This search looks for the pressure at which the density of ZrTiO4 (P-4m2) comes to 5.640 g/cm³, within 0.010 g/cm³, using PBEsol in GPAW 26.7.0. We can run calculations only at 0, 2, 4 and 8 GPa.

Starting at 2 GPa, the calculation gives 5.482 g/cm³.

Because pressure raises the density, a result that is too low points to 8 GPa as the next setting. That run gives 5.644 g/cm³. The result matches the target of 5.640 g/cm³ within the tolerance, and the search stops after two runs.